Calculations with PBE in Quantum ESPRESSO were used to find the biaxial strain in the (0001) plane at which the minimum direct gap of K4NaCl5 (R-3m) came to 4.990 eV, to within 0.010 eV. Runs were available for -1.2, 0, +1.2 and +2.4 %, and only for these.

A first run was made at 0 %. It gave 4.953 eV. Too low so far. The direction could not be told from one run, so a run at +2.4 % was added, which gave 4.806 eV. Since the last change went in the wrong direction, the search turned to -1.2 %. The result was 5.023 eV. Neither -1.2 % nor 0 % gave a result within the tolerance, although the target of 4.990 eV lay between their results and no available setting lay between them. The closest result was 5.023 eV, for -1.2 %. A straight line between the two results reached the target at about -0.6 %.

Every run mentioned above appears in the table that follows, ordered as it was carried out.

```
strain (%)  minimum direct gap (eV)
0                             4.953
2.4                           4.806
-1.2                          5.023
```